The question is at which share of Ge replaced by Si the maximum zone-centre vibration frequency of Ge (diamond) reaches 511.54 cm⁻¹, within 4.00 cm⁻¹. I answered it with PBEsol calculations in VASP 6.6.1. Only 37.5, 50, 87.5 and 100 % are available as settings for the runs.

At 37.5 %, the first calculation gives 400.29 cm⁻¹. The opening run was at the limit of the settings and gave too low a value. All other settings are therefore on the same side, and 50 % came next. It returned 407.20 cm⁻¹.

The last step went the right way but not far enough, so the next run is at 100 %, further along. It gives 508.98 cm⁻¹. The value is acceptably close to 511.54 cm⁻¹, so no further runs are needed.

The table below lists every run from the steps above in chronological order.

| share replaced (%) | max. vibration at Γ (cm⁻¹) |
|---|---|
| 37.5 | 400.29 |
| 50 | 407.20 |
| 100 | 508.98 |